Finding the biaxial strain in the (001) plane that gives LaAlO3 (cubic perovskite) a chosen maximum zone-centre phonon frequency without LO shift

For LaAlO3 (cubic perovskite), we want the biaxial strain in the (001) plane that gives a maximum zone-centre phonon frequency without LO shift of 717 cm⁻¹ within 3 cm⁻¹. Calculations with PBEsol in VASP settle this. Only the settings 0, +0.8, +1.6 and +2.4 % are available for runs.

The first run, at 0 %, gives 679 cm⁻¹.

An extreme setting was used first, and the result was too low. The remaining candidates all lie on one side of it. Next is +0.8 %, with a result of 697 cm⁻¹.

A straight line through the two latest results hits the target at about +1.69 %. The closest setting is +1.6 %, with a result of 715 cm⁻¹.

This result is close enough to 717 cm⁻¹, so we stop here.

All of the runs mentioned so far are collected below in the order they were made.

| strain (%) | max. phonon at Γ, no LO shift (cm⁻¹) |
|---|---|
| 0 | 679 |
| 0.8 | 697 |
| 1.6 | 715 |